Finding the pressure at which SrO (rock salt) reaches a target transverse speed of sound

Which pressure gives SrO (rock salt) a transverse speed of sound of 3.539 km/s, to within 0.007 km/s? This is determined by calculations with PBEsol in VASP 6.6.1. Calculations are limited to 0, 3, 6, 9 and 12 GPa.

The search begins at 12 GPa, which gives 3.576 km/s. The value from the first run, taken at a range limit, exceeds the target. The search continues on the one open side with 6 GPa, which gives 3.520 km/s. From the last two runs, a linear estimate gives roughly 8.0 GPa. The closest setting that can be used is 9 GPa. It yields 3.554 km/s. Result: no setting within tolerance. Best available is 9 GPa at 3.554 km/s. The target of 3.539 km/s falls between 6 GPa and 9 GPa, and a linear fit between them gives about 7.7 GPa.

All runs from the text above, in order of execution, are collected in the table below.

\begin{tabular}{lr}
\hline
pressure (GPa) & transverse speed of sound (km/s) \\
\hline
12 & 3.576 \\
6 & 3.520 \\
9 & 3.554 \\
\hline
\end{tabular}